We want the density of ScNbSi2O8 (I-4m2) to come to 4.04 g/cm³, within 0.01 g/cm³, and ask which biaxial strain in the (001) plane achieves this. The answer comes from PBE calculations in GPAW. The choice is restricted to 0, +1.2, +2.4 and +3.6 %, since these are the only settings at which a run can be made.

Our first calculation is made at 0 %. It gives 4.18 g/cm³. So far the value is too high. Physics gives a clear hint here: stretching a crystal usually lowers its density. Following that hint, we move to +2.4 % and obtain 4.04 g/cm³. That is close enough to the target of 4.04 g/cm³, so we stop.